## Finding the biaxial strain in the (001) plane that gives SrRu2PbO6 (Amm2) the volume per atom we want

The question here is simple: which biaxial strain in the (001) plane gives SrRu2PbO6 (Amm2) a volume per atom of 12.88 Å³, to within 0.02 Å³? We answer it step by step with MACE-MPA-0 calculations in MACE. Only the following settings are available for the runs: 0, +0.8, +1.6 and +2.4 %.

The first run, at 0 %, gives 12.67 Å³. At the moment the value is too low. It helps to recall that stretching a crystal usually gives it more volume. Following this, we choose +1.6 %, and the result is 12.88 Å³. That is close enough to the target of 12.88 Å³, and we can stop.